# Searching among crystals of space group I4/mmm for a crystal with a chosen c-axis phonon-limited electron mobility at 300 K

Among 9 crystals of space group I4/mmm, one with a c-axis phonon-limited electron mobility at 300 K of 140 cm²/(V s) within 7 cm²/(V s) is sought. The calculations use PBEsol in Quantum ESPRESSO 7.5, one candidate at a time. For the mobility, the bands were fitted to HSE06 in VASP, and the electron–phonon couplings come from a GGA in Quantum ESPRESSO. Earlier calculations already provide band gap for all candidates, summarised in this table.

| candidate | band gap (eV) |
|---|---|
| MgC2 | 1.314 |
| Ca2BeN2 | 1.019 |
| Mg3ZnO4 | 2.491 |
| InO | 0.592 |
| Sc2AlN3 | 0.169 |
| Sc3AlN4 | 0.269 |
| Mg2ZnO3 | 2.371 |
| Sc2GaN3 | 0.340 |
| Al2Os | 0.282 |

In earlier results for crystals of space group I4/mmm, band gap and c-axis phonon-limited electron mobility at 300 K mostly rise together: a larger band gap goes with a higher c-axis phonon-limited electron mobility at 300 K. This guides the choice.

For the first candidate, InO, the c-axis phonon-limited electron mobility at 300 K comes out at 1058 cm²/(V s). Too high. Next is Sc2AlN3, whose band gap of 0.169 eV is smaller, with a result of 75 cm²/(V s). Next, Sc3AlN4 is chosen, since its band gap of 0.269 eV lies nearest to the 0.197 eV given by a straight line through the last two results. It gives 153 cm²/(V s). After three runs, the search has not found the wanted crystal. The results so far, together with the rule that guided the search, place its band gap between 0.169 eV and 0.269 eV, yet none of the untried candidates falls in that range. The closest result came from Sc3AlN4, with 153 cm²/(V s).